**TaN (rock salt): adjusting pressure to reach a required shortest interatomic distance**

We seek the pressure for which the calculated shortest interatomic distance of TaN (rock salt) equals 2.144 Å within 0.005 Å. All runs use r2SCAN in the unnamed code. For this question, the available settings are -2, -1, 0, 0.7, 1.8, 4.2, 9, 18, 30, 45 and 60 GPa only.

The search starts at 0 GPa. The result there is 2.198 Å. So far the value is too high. It is known that pressure usually brings the atoms closer together. The search therefore moves to 18 GPa, with the result 2.165 Å. A straight line through the last two points puts the target near 29.45 GPa. We run at 30 GPa, the nearest available setting, and obtain 2.145 Å. Since this value is within the tolerance, no further run is needed. In total, the search took three runs.